Calculations with MACE-MPA-0+D3(BJ) (MACE 0.3.16) were run on one candidate after the other to find which of 12 phosphorus-doped crystals has a substitution energy of 1.525 eV, with a tolerance of 0.300 eV.

Listed below is the change in volume per atom for each candidate, as known from earlier calculations.

| candidate | crystal structure | defect | change in volume (%) |
|---|---|---|---|
| PtS2 | CdI2 type | P-doped, −0.8% biaxial strain in the (0001) plane, cell of 27 atoms | -1.93 |
| Sr3Al2O6 | I4/mmm | P-doped, cell of 44 atoms | 3.97 |
| GeC | P3m1 | P-doped, cell of 30 atoms | 3.50 |
| AlCuO2 | P6_3/mmc | P-doped, cell of 32 atoms | 4.42 |
| GaInN2 | P3m1 | P-doped, cell of 36 atoms | 2.95 |
| Ga4TeSe3 | P3m1 | P-doped, cell of 32 atoms | -0.10 |
| SiGe5 | P3m1 | P-doped, cell of 24 atoms | -0.75 |
| InTe | P6_3/mmc | P-doped, cell of 32 atoms | -1.01 |
| Ba2LaNbO6 | C2/m | P-doped, cell of 40 atoms | 2.78 |
| Hf2SeS3 | P3m1 | P-doped, cell of 24 atoms | 0.11 |
| W2Te2SeS | P3m1 | P-doped, cell of 24 atoms | 0.38 |
| W3MoS8 | P-6m2 | P-doped, cell of 36 atoms | -0.41 |

The choice of candidates was guided by earlier results for phosphorus-doped crystals, in which those with a larger change in volume per atom mostly show a higher substitution energy.

1. For P-doped W2Te2SeS, the first candidate, the result is 1.208 eV.
2. Since the value is below the target, the next choice is P-doped GaInN2, whose change in volume per atom is larger at 2.95 %. The result is 1.631 eV.

Because this result lies within the tolerance, this crystal is the one sought, identified after two runs.